This search varies the shear strain between [100] and [001] for SiGe5N8 (I-4). The target minimum direct gap is 1.96 eV, within 0.01 eV. Each run is a calculation with PBEsol in VASP. The crystal structures were relaxed beforehand with PBE, a different method. The available settings are 0, +2.25, +4.5 and +6.75 %. No other setting can be run.

First run at 0 %. Result: 2.00 eV. Run 1 was at an end of the available range. The value was too high. The search continues on the one remaining side. Setting +4.5 % gives 1.86 eV. A linear estimate from the last two runs gives about +1.3 %. The run is made at +2.25 %, the nearest setting. Result: 1.96 eV. This is within the tolerance. The search ends.